The task is to find a bulk modulus of 165.9 GPa, within 6.0 GPa, among 11 crystals that contain germanium. Candidates are calculated one at a time using PBE in the unnamed plane-wave code. For each candidate, the mean nearest-neighbour distance is known from earlier calculations and is shown below.

```
candidate	structure	mean nearest-neighbour distance (Å)
SiGe3Sn2N8	R-3m	1.99
Y2SiGeO7	Cm	1.80
Ge3P4	Fd-3m	2.43
HfTiSiGe	Pmma	2.70
ZnGeO3	C2/m	1.87
ZnIn2GeO6	P-6m2	1.98
Ge3Sn3P8	R3	2.42
Ti2CdGeO6	R3	1.97
SiGe2Sn	Cm	2.48
SiGe4SnN8	R3m	1.92
In2SiGeO7	Cm	1.77
```

For crystals that contain germanium, earlier results link a larger mean nearest-neighbour distance to a lower bulk modulus in most cases. Candidates are picked with this in mind.

The first candidate is SiGe4SnN8, and its bulk modulus comes out as 210.7 GPa. To bring the value down, the next candidate has a larger mean nearest-neighbour distance. This is SiGe3Sn2N8 at 1.99 Å, giving 201.4 GPa. The result exceeds the target. We move to a larger mean nearest-neighbour distance and take Ge3Sn3P8 (2.42 Å), which yields 43.6 GPa. The search ends without a match. From the results so far and the rule that guided the search, the wanted crystal should have a mean nearest-neighbour distance between 1.99 Å and 2.42 Å, but none of the untried candidates lies in that range. The closest result was that of SiGe3Sn2N8, at 201.4 GPa.